Selection from films with (110) faces that contain silver by work function

Which of 12 films with (110) faces that contain silver has a work function of 4.812 eV within 0.050 eV? To answer this, the work function was calculated candidate by candidate using PBEsol in the unnamed code. The mean nearest-neighbour distance of each candidate, taken from earlier calculations, is listed below.

| candidate | crystal structure | film | mean nearest-neighbour distance (Å) |
|---|---|---|---|
| Na11Ag4Bi5(110) | – | 13 Å, Ag at the surface | 3.055 |
| Sc5NiCu2Ag2(110) | – | 9 Å, Cu at the surface | 2.658 |
| Ti4Al5Ag(110) | P4/mmm | 8.0 Å | 2.746 |
| Fe3Co5Ag2(110) | – | 10 Å, Ag at the surface | 2.382 |
| Cu3Ag5Au(110) | – | 12 Å, Cu at the surface | 2.687 |
| Al2CoAg(110) | P4/mmm | 8.1 Å | 2.488 |
| Ag4TeSe5(110) | I4/m | 6.2 Å | 2.639 |
| TiAl2Ag4W(110) | – | 8 Å, W at the surface | 2.656 |
| Ni4Ag3Au11(110) | – | 8 Å, Ni at the surface | 2.573 |
| AlCoAg(110) | I4mm | 8.2 Å | 2.442 |
| Zn2Cu2AgPdPt2(110) | – | 9 Å, Pd at the surface | 2.590 |
| In4CuAg(110) | Cmme | 9.4 Å | 2.698 |

For films with (110) faces that contain silver, earlier results indicate that the work function tends to be smaller when the mean nearest-neighbour distance is larger. This was used to select the next candidate.

The first candidate is Ti4Al5Ag(110), with a work function of 4.221 eV. To raise the result, a candidate with a smaller mean nearest-neighbour distance was selected: Ni4Ag3Au11(110), with 2.573 Å. It gives 4.778 eV. This crystal meets the criterion, and the search stops here.